TaP (I4_1md): pressure required for a target elastic constant C13

The task is to find the pressure that brings the elastic constant C13 of TaP (I4_1md) to 153.58 GPa, within 1.00 GPa, with PBEsol calculations in VASP 6.6.1. No settings other than 0, 2, 4 and 8 GPa were accessible to the calculations.

Starting at 0 GPa, the result is 146.78 GPa. The first run, at the extreme end of the available settings, gives a value below the target, so only the settings on one side remain. The next is 4 GPa, which gives 161.14 GPa. Drawn through the last two runs, a straight line meets the target at about 1.9 GPa. The next run is at 2 GPa, the nearest setting, and gives 153.97 GPa. With this value inside the tolerance, no further runs are needed.